Which of the crystals that contain ruthenium has the wanted maximum atomic spin moment?

I searched 11 crystals that contain ruthenium for one with a maximum atomic spin moment of 1.99 μB, allowing 0.02 μB either way. The maximum atomic spin moment of each candidate came from a separate LAK calculation in VASP 6.6.1. For the crystal structures, a relaxation with another method, PBEsol, was done first. From earlier calculations, the density of states near the Fermi level of each candidate is already known:

```
candidate,DOS within 0.2 eV of the Fermi level (states/eV per atom)
AlCo2Ru (Heusler),0.21
SrRuO3 (I4/mcm),0.24
BaSrRu2O6 (Imm2),0.23
Co2NiRu (P3m1),0.88
Sr2HfRuO6 (I4/m),0.28
CoIrRu2 (P-6m2),0.81
CoNi2Ru (R-3m),1.12
Co3Ni2Ru3 (Pmm2),0.92
AgRu (Cmmm),0.59
CoRu2Mo (P-6m2),0.87
Co2Ru2Si3Ge (Pm),0.41
```

Among crystals that contain ruthenium, a higher density of states near the Fermi level has mostly gone with a larger maximum atomic spin moment in earlier results. I used that to guide the choice. Starting with BaSrRu2O6, the calculated maximum atomic spin moment is 1.37 μB. The result is below the target. I therefore moved to a crystal with a higher density of states near the Fermi level, namely Co2NiRu (0.88 states/eV per atom), which gives 1.96 μB. From a linear estimate based on the last two results, a density of states near the Fermi level of about 0.91 states/eV per atom is needed. Among the remaining crystals Co3Ni2Ru3, at 0.92 states/eV per atom, is nearest to that. It gives 1.98 μB. This is close enough to the target of 1.99 μB, so the search ends here, after three runs.